The task is to find the thickness of a film with (110) faces at which the band gap of Al2AsP (Pmn2_1) reaches 1.60 eV, to within 0.01 eV. Calculations with PBEsol in Quantum ESPRESSO are used to answer it. Only the settings 3.4, 6.8, 10.2 and 13.6 Å are available for calculation.

The first run, at 3.4 Å, gives 2.58 eV. Because the first setting was at the edge of the range and its value was too high, the remaining settings all lie in one direction. 6.8 Å follows and returns 1.62 eV.

The step helped but did not go far enough. The next run, at 13.6 Å, gives 1.51 eV. The target lies between the results at 6.8 Å and 13.6 Å, so the next run was at 10.2 Å, between them. It gives 1.60 eV. That is within tolerance. The required setting is 10.2 Å, giving 1.60 eV against a target of 1.60 eV, found in four runs.